TaRu2W (Pmmm): the pressure is sought at which the density equals 16.16 g/cm³ within 0.05 g/cm³. Runs use LDA in SIESTA. The available settings are limited to 0, 5, 10, 15 and 20 GPa.

Starting at 0 GPa, the calculation gives 15.92 g/cm³. The value is too low. Since pressure raises the density, the next setting is 10 GPa, which gives 16.41 g/cm³. From a straight line through the two latest results, the target is expected near 4.9 GPa. At 5 GPa, the nearest setting available, the result is 16.17 g/cm³. The target is 16.16 g/cm³, and this result is within tolerance. The search ends after three runs.